Goal of this workflow: a formation energy of -1.42 eV/atom (within 0.01 eV/atom) for CsPbBr3 (Pnma), reached by adjusting the share of Br replaced by I. Each run is a PET-MAD-S 1.6 calculation in UPET 0.3.1. The settings available for a run are 0, 33.3, 50, 75 and 100 %, and nothing in between.

The first run, at 0 %, gives -1.62 eV/atom. With the first run at the end of the range already too low, every remaining candidate lies on one side. The workflow picks 33.3 % and obtains -1.53 eV/atom. Going by a straight line through the two latest results, the target should be at roughly 74 %. So we take 75 %, the nearest available, and obtain -1.42 eV/atom. This meets the target within the tolerance. The search took three runs in total.